This entry searches 16 crystals that contain iron for one whose volume per atom is 11.85 Å³ to within 0.07 Å³. Candidates are calculated one after another with EAM, using LAMMPS. The mean atomic mass of every candidate is already known and is listed below.

```
candidate          mean atomic mass (u)
FeNi2Au (R-3m)                       93
FeCu (R-3m)                          60
FeNiPdPt (P2/m)                     104
Fe2Co3Ni3 (Fmmm)                     58
Fe2CoNi2 (Imm2)                      58
Zr2FePd3 (R-3m)                      93
FeCoNiPd (P31m)                      70
FeNiPt (Imm2)                       103
Fe4Co2NiPt (C2/m)                    74
Fe4CoNi5 (P4/mmm)                    58
FeCo6Pt7 (C2/m)                     127
FeCo5 (P-3m1)                        58
FeNi2Cu (P2/m)                       59
Fe2Co5Ni3 (P3m1)                     58
FeCoNiPt (P2/m)                      92
FeCoCuAu (Pmm2)                      94
```

For crystals that contain iron, earlier calculations indicate that where the mean atomic mass is higher, the volume per atom is mostly larger as well. This trend steers the search.

First to be calculated is Fe2Co5Ni3, which comes out at 11.12 Å³. To bring the result up, a crystal with a higher mean atomic mass is needed, and FeCoNiPd, with a mean atomic mass of 70 u, gives 12.29 Å³. The last two results, taken on a straight line, point to a mean atomic mass of about 65 u, so FeCu is chosen, whose mean atomic mass of 60 u is closest among those left. It gives 11.85 Å³. The search ends with FeCu, whose result of 11.85 Å³ is within the tolerance. It took three runs.